The question is which of 11 crystals that contain tin has a minimum direct gap of 0.759 eV, within 0.100 eV. To answer it, the minimum direct gap is calculated with AM05 in SIESTA 5.4.2, one candidate after the other.

Earlier calculations give the formation energy for every candidate, as shown in the table.

\begin{tabular}{lrr}
\hline
candidate & structure & formation energy (eV/atom) \\
\hline
GeSnO4 & Pnc2 & -1.543 \\
ZrGe2SnO6 & P4/mmm & -1.547 \\
MgSnO2 & P4/nmm & -1.688 \\
KSnI2Br & P4/mmm & -1.134 \\
Sr2HfSnO6 & I4/m & -2.884 \\
MgSnS3 & Cm & -0.644 \\
Ba2TiSnO6 & Fm-3m & -2.761 \\
BaSr2Sn3O9 & P4/mmm & -2.280 \\
TiSnO4 & I-4m2 & -2.235 \\
Si14GeSn & P-42m & 0.040 \\
Zn2GeSnO6 & R3 & -1.510 \\
\hline
\end{tabular}

The choice here is guided by earlier results for crystals that contain tin: a higher formation energy mostly comes with a smaller minimum direct gap.

For GeSnO4, the first candidate, the calculated minimum direct gap is 1.002 eV.

This is too high, so a crystal with a higher formation energy is tried next: Zn2GeSnO6, whose formation energy is -1.510 eV/atom. It gives 1.187 eV.

The rule of thumb did not hold for Zn2GeSnO6, whose result lies further from the target. The formation energy alone does not decide the outcome, and the search continues. Since the value is too high, we turn to MgSnS3, with a higher formation energy of -0.644 eV/atom. The result is 0.735 eV.

This is the crystal that was sought, and no further candidates need to be checked.